We searched 17 crystals of space group P-6m2 for one with a minimum direct gap of 1.114 eV, within 0.200 eV, computing the minimum direct gap of each candidate in turn with HSE06@PBE in GPAW 26.7.0. The crystal structures had been relaxed beforehand with PBEsol. The mean atomic mass, already known for every candidate, is listed below.

| candidate | mean atomic mass (u) |
|---|---|
| K2Be2BiAs | 63 |
| In3IBr2 | 105 |
| KCaCO3F | 23 |
| CdPb4S5 | 110 |
| Ag3IBr2 | 102 |
| K3Br2Cl | 52 |
| SiSn | 73 |
| NaSr2AsI2 | 88 |
| HfSiO4 | 45 |
| KZnSb | 75 |
| KSr2AsI2 | 91 |
| MgPbSeS | 86 |
| Mg3ZnSe4 | 57 |
| In3Br2Cl | 90 |
| BaSrO2 | 64 |
| SrCaO2 | 40 |
| Y2GaInO6 | 46 |

Since crystals of space group P-6m2 with a higher mean atomic mass have mostly shown a smaller minimum direct gap in earlier results, the candidates are chosen with this in mind.

A first calculation for KSr2AsI2 yields a minimum direct gap of 1.694 eV.

Since the result is too high, we chose Ag3IBr2, whose mean atomic mass is higher at 102 u, and obtained 1.389 eV.

The value is above the target, and the next candidate therefore has a higher mean atomic mass. For In3IBr2, with 105 u, the result is 1.241 eV.

This is within the tolerance, so the crystal sought has been found after three runs.